## Matching a set reflectance at 589 nm across crystals of space group P-3m1

The search covers 11 crystals of space group P-3m1. Its aim is a reflectance at 589 nm of 18.24 %, within 2.00 %. Each step is one calculation with r2SCAN in VASP. Earlier calculations provide the band gap for all candidates. The table gives them.

```
candidate,band gap (eV)
BaHfN2O8,3.7
BaHfSb2O8,3.1
BaHfAs2O8,4.6
LaYAl2O6,4.2
Ba3P2S8,2.4
Al7InAs8,0.0
Al7InP8,0.0
Mg4ZnHgO6,1.5
BaHfP2O8,5.1
Al7InN8,4.4
Mg4ZnSnO6,0.5
```

For crystals of space group P-3m1, the band gap and the reflectance at 589 nm tend to move in opposite directions. A larger band gap usually means a lower reflectance at 589 nm. The search uses this pattern.

First, Al7InAs8 is calculated. It gives 56.35 %. This is above the target. The next candidate should have a larger band gap. The choice is Al7InN8 (4.4 eV), which gives 15.80 %. The linear estimate from the last two results is a band gap of roughly 4.1 eV. LaYAl2O6, with 4.2 eV, is the closest of those left, and its result is 10.35 %. The result for LaYAl2O6 moved away from the target. This runs against the rule of thumb. So the band gap is not all that counts. The search goes on. A result that is too low calls for a smaller band gap. The candidate BaHfSb2O8 has 3.1 eV. It yields 9.46 %. The calculation for BaHfSb2O8 did not bring the target closer. Clearly the band gap does not decide alone. The search continues. A result that is too low calls for a smaller band gap. The candidate Ba3P2S8 has 2.4 eV. It yields 17.03 %. This result meets the target of 18.24 %. The search ends with this crystal.